The question here is at which biaxial strain in the (001) plane the mean nearest-neighbour distance of MgZrTa2O8 (Cm) reaches 1.9611 Å, within 0.0004 Å. I answered it with PBE calculations in GPAW 26.7.0. I should say that runs are possible at 0, +1, +2 and +3 % and at nothing in between.

The first setting tried was 0 %, and it gave 1.9539 Å.

Up to now the value is too low. It is known that stretching a crystal usually moves its atoms apart. Following that, the search moves on to +1 %, where the result is 1.9582 Å.

The linear estimate from the two latest runs is about +1.7 %. At +2 %, the nearest setting available, the result was 1.9610 Å.

This result is close enough to 1.9611 Å, so no further runs are needed. The search took three runs in total.